The aim is to find, by calculation with optB88-vdW in CP2K 2026.2, the pressure for which the mean nearest-neighbour distance of HfSnSe2S2 (P3m1) equals 2.6286 Å within 0.0010 Å. Calculations are available at 0, 1, 2 and 4 GPa and at no other settings.

The first run, at 4 GPa, gives 2.6113 Å.

It is known that pressure usually brings the atoms closer together. Given a value that is too low, the search turns to 1 GPa, where the result is 2.6324 Å.

According to a straight line through the two most recent results, the target lies at about 1.5 GPa. Since the nearest setting available is 2 GPa, the next run is made there and gives 2.6250 Å.

No available setting meets the target of 2.6286 Å within the tolerance. It lies between the results for 1 GPa and 2 GPa, which are neighbours, and the nearer one is 2 GPa, giving 2.6250 Å. Joining the two results by a straight line gives about 1.5 GPa.

All runs described above are collected in the following table, in the order in which they were carried out.

| pressure (GPa) | mean nearest-neighbour distance (Å) |
|---|---|
| 4 | 2.6113 |
| 1 | 2.6324 |
| 2 | 2.6250 |